Distance to the site's neighbours of Si5Ge7 (C2) as a function of share of Si replaced by Ga

Goal of this search: a distance to the site's neighbours of 2.405 Å for Si5Ge7 (C2), with a tolerance of 0.002 Å. The setting varied is share of Si replaced by Ga. Calculations use PBEsol in the unnamed code. The choice of settings is fixed. Calculations can be done at 0, 6.67, 10 and 20 %, and at no other values.

The search begins at 0 %, with a result of 2.381 Å. Because the first run sat at the end of the range and came out too low, only one side can be searched. 6.67 % is tried next. It yields 2.405 Å. That is close enough to 2.405 Å. The search stops after two runs.